Exercise: which of 11 crystals of space group Cmc2_1 has a maximum zone-centre phonon frequency without LO shift of 205 cm⁻¹, within 30 cm⁻¹? The maximum zone-centre phonon frequency without LO shift is calculated one candidate at a time with r2SCAN in the unnamed plane-wave code. From earlier calculations, the candidates have the following volume per atom:

```
candidate  volume per atom (Å³)
Ag2SnTe3                   33.7
LaTaO4                     13.7
LuTaO4                     13.0
Li2PNO2                     9.5
Si2N2O                     11.9
TaZn2N3                    12.6
MoP2                       14.8
Sc3BN4                     11.5
ScTaO4                     12.6
Ag2GeTe3                   31.4
Ag2SiTe3                   30.5
```

The choice is guided by a trend seen in earlier results for crystals of space group Cmc2_1: a larger volume per atom mostly comes with a lower maximum zone-centre phonon frequency without LO shift. For Si2N2O, the first candidate, the calculation gives 1082 cm⁻¹. The result exceeds the target. We therefore choose Ag2GeTe3, whose volume per atom is larger (31.4 Å³), and obtain 232 cm⁻¹. This crystal is the one sought, and the search ends.